Cu2HgGeS4 (I-42m): adjusting biaxial strain in the (100) plane to reach a prescribed in-plane stress

Calculations with PBEsol, performed in the unnamed plane-wave code, are used to determine the biaxial strain in the (100) plane at which the in-plane stress of Cu2HgGeS4 (I-42m) equals 0.86 GPa to within 0.20 GPa. Within this study, a crystal can be evaluated at -2, -1, +1 and +2 % only.

Starting at +2 %, one obtains 1.53 GPa. The result up to this point is too high. Given that more stretching needs more tensile stress, the setting −1 % is examined next. It gives −0.81 GPa. A straight line through the last two results reaches the target at about +1.1 %. The nearest available setting, +1 %, gives 0.78 GPa. With this result inside the tolerance, the search is complete after three runs.